Among 14 crystals of space group Cmc2_1, one with a transverse speed of sound of 1.128 km/s, within 0.200 km/s, was sought. The transverse speed of sound was calculated for one candidate at a time with VASP at the PBEsol level. The mean nearest-neighbour distance of each candidate is known from earlier calculations and is listed below.

| candidate | mean nearest-neighbour distance (Å) |
|---|---|
| Cs2S3 | 2.60 |
| Si2As2O | 1.94 |
| HfSi2C3 | 1.93 |
| Cs2Te3 | 3.22 |
| Li2SnO3 | 1.94 |
| Cs2Se3 | 2.85 |
| Cu2SiO3 | 1.71 |
| CdHg2Se3 | 2.65 |
| AlB2N3 | 1.63 |
| Mg3Se2S | 2.49 |
| Al3PN2 | 1.98 |
| Al3As2N | 2.10 |
| Sc2AlN3 | 1.96 |
| RbKS3 | 2.53 |

The selection is guided by earlier results for crystals of space group Cmc2_1, in which a larger mean nearest-neighbour distance mostly went with a lower transverse speed of sound.

1. The first candidate was AlB2N3, for which a transverse speed of sound of 7.897 km/s was obtained.
2. Since the last result was too high, a candidate with a larger mean nearest-neighbour distance was taken. For Cs2Te3 (3.22 Å), 1.318 km/s was obtained.

This crystal meets the tolerance and is recorded as the result of the search, which required two runs.